The question is at which biaxial strain in the (001) plane the band gap of Si5GeN8 (Pm) reaches 4.029 eV, within 0.020 eV. It is answered by calculations with PBE in VASP. At settings other than -1.5, -0.75, 0, +0.75 and +1.5 %, no runs could be done.

The search begins at +1.5 %, where the result is 3.705 eV. The value from the first run is too low, and that run used the extreme setting. Accordingly, the search continues on the one remaining side with +0.75 %, which gives 3.827 eV. A straight line fitted through the two latest points meets the target near -0.49 %. The closest setting available, -0.75 %, yields 4.016 eV. This result is close enough to the target of 4.029 eV, so the search stops here, after three runs in total.